# Finding a wanted minimum direct gap among crystals of four elements

Which of 16 crystals of four elements has a minimum direct gap of 1.82 eV, within 0.10 eV? Each candidate is calculated in turn. The calculations use r2SCAN in VASP 6.6.1. Relaxation of the structures was done first, with PBE. The table below gives the known mean atomic mass of each candidate.

| candidate | structure | mean atomic mass (u) |
|---|---|---|
| Pb3TeSeS | P3m1 | 143.4 |
| ScGa2InO6 | R3 | 39.5 |
| LuScIn2O6 | P-3m1 | 54.6 |
| Ba2ScTaO6 | P4/mmm | 59.7 |
| Sr3Ti2PbO9 | P4/mmm | 47.3 |
| Ba2TiPbO6 | P4/mmm | 62.6 |
| Zr2SnPbO6 | Pmm2 | 60.4 |
| Na2TaNbO6 | R3 | 41.6 |
| Ge4Te2SeS | P2/m | 82.1 |
| BaSn2PbO6 | I-42m | 67.8 |
| ScAlCu2O4 | C2/m | 32.9 |
| La2LuAlO6 | P4/mmm | 57.6 |
| Sc2SiGeO7 | Cm | 27.5 |
| ScAl2InN4 | P3m1 | 33.7 |
| TiGe2SnO6 | R3m | 40.8 |
| ZrTi2Pb3O9 | P4mm | 63.5 |

Earlier results cover crystals of four elements. In them, a smaller minimum direct gap usually accompanies a higher mean atomic mass. That trend guides which candidate comes next.

The first candidate is LuScIn2O6. Its minimum direct gap comes out at 2.64 eV.

This lies above the target. The search moves to a higher mean atomic mass. The candidate is Ge4Te2SeS (82.1 u), and it gives 0.30 eV.

Linear estimate: the target lies at a mean atomic mass of about 64.2 u. Among those left, ZrTi2Pb3O9 is closest, with 63.5 u. It gives 3.22 eV.

The last two results define a straight line. It reaches the target at a mean atomic mass of roughly 72.4 u. BaSn2PbO6, at 67.8 u, is the nearest remaining crystal. It yields 1.88 eV.

It matches the target of 1.82 eV. The search stops after four runs.